At which thickness of a film with (11-20) faces does the surface energy of InAlN2 (R3m) reach 0.799 J/m², within 0.007 J/m²? We answer this with a series of CHGNet 0.3.0 calculations in the chgnet package. Runs were possible at 4.9, 6.6, 8.2 and 9.9 Å and at no other settings, which limits the question to these points.

A first calculation at 4.9 Å gives 0.948 J/m².

With the first run at a limit of the range and its value too high, the search could move in one direction only. It turned next to 8.2 Å, and the result was 0.833 J/m².

Continuing in the same direction, a run at 9.9 Å gives 0.801 J/m², since the last step had not gone far enough.

The result falls within the tolerance, which ends the search after three runs.